Search over pressure for a target lattice parameter a of NiPtSi (half-Heusler)

At which pressure does the lattice parameter a of NiPtSi (half-Heusler) reach 5.5566 Å, within 0.0090 Å? This is determined by calculations with PET-OMat-S in UPET 0.3.1. Only the settings 0, 5, 10, 15 and 20 GPa are available for calculation.

Run 1, at 20 GPa: 5.4401 Å.

Result so far: too low. It is known that pressure usually shortens the lattice parameters. Accordingly, 15 GPa was run next and gave 5.4751 Å.

The last two runs, joined by a straight line, put the target near 3.4 GPa. At 5 GPa, the nearest available setting, 5.5607 Å is obtained.

This is within the tolerance, and the search ends.